## Protocol: setting the minimum direct gap of Rb4VGaF12 (P-3m1) through the strain along [0001] under uniaxial stress

The question here is which strain along [0001] under uniaxial stress gives Rb4VGaF12 (P-3m1) a minimum direct gap of 2.83 eV, to within 0.01 eV. Calculations with HSE06, run in VASP 6.6.1, are used to answer it. The geometries come from a prior relaxation with PBEsol, a method other than the one used for the properties. Calculations are available only at the following settings: -3, -1.5, 0, +1.5 and +3 %.

Run 1 is made at 0 %. It gives 2.79 eV. Since the result is too low and the direction of change is not yet known, a second setting, −1.5 %, is tested. It gives 2.75 eV. A straight line through the last two runs reaches the target at about +1.5 %. The nearest available setting is +1.5 %, which gives 2.83 eV. The target is reached at +1.5 %, where the calculation gives 2.83 eV. In all, three runs were made.